Among 11 crystals that contain fluorine, I looked for one with a minimum direct gap of 2.118 eV, within 0.200 eV. I calculated the minimum direct gap with WC in GPAW 26.7.0, one candidate at a time. The geometries were relaxed with r2SCAN in a separate step before I ran these calculations. The table below gives the known mean atomic mass of every candidate.

```
candidate,mean atomic mass (u)
AlAuPt2F12 (P-1),53
MgBrF (P6_3/mmc),41
K2SnPbF6 (P4/mmm),52
CsScTl2F6 (I4/m),70
CdF2 (fluorite),50
Na3AlF6 (Fm-3m),21
BiOF (P4/nmm),81
CuBiF4 (R-3m),58
AlAgPt2F12 (P-1),47
Ca3PbF8 (Pm-3m),40
Na3GaF6 (Fm-3m),25
```

Earlier results show that, among crystals that contain fluorine, a higher mean atomic mass mostly goes with a smaller minimum direct gap. This guided which candidate I tried next. I started with Na3GaF6, whose minimum direct gap came out as 5.648 eV. The result was above the target, so the next run was CuBiF4, with its higher mean atomic mass of 58 u. It gave 0.833 eV. From a linear estimate through the last two results, the target lies near a mean atomic mass of 49 u. The closest remaining candidate is CdF2, at 50 u. It gave 3.393 eV. A linear estimate from the last two results points to a mean atomic mass of about 54 u. Among those left, AlAuPt2F12 with 53 u comes closest, and its result was 1.030 eV. Since the result was too low, the next candidate needed a lower mean atomic mass. I chose K2SnPbF6, with 52 u, and got 2.013 eV. With this result within the tolerance, the search is over after five runs, and this is the crystal I was after.